# Looking for the right volume per atom among crystals that contain tin

Among 12 crystals that contain tin, the aim is one with a volume per atom of 43.49 Å³, give or take 0.80 Å³. The volume per atom is calculated with PBEsol+D3(BJ) in VASP for one candidate after another.

For every candidate, the mean atomic mass is known in advance, as follows.

```
candidate         structure  mean atomic mass (u)
SnTe3                 Fm-3m                 125.4
AlSn                WC type                  72.8
SnSe                   Pnma                  98.8
SnO2               I4_1/amd                  50.2
Mn3SnN                Pm-3m                  59.5
CsSnI3     cubic perovskite                 126.5
SnO                  P4/nmm                  67.4
SnTe              CsCl type                 123.2
SnO2                   Pa-3                  50.2
Cs2SnBr6              Fm-3m                  96.0
SnS2                 P6_3mc                  60.9
Sn3Se            Cu3Au type                 108.8
```

Guided by earlier results for crystals that contain tin, the search relies on the finding that those with a higher mean atomic mass mostly show a larger volume per atom.

The search starts with SnO, which gives 16.16 Å³. To bring the value up, a crystal with a higher mean atomic mass is chosen: CsSnI3, at 126.5 u. It gives 43.71 Å³. That matches the target of 43.49 Å³, so this crystal is the one sought.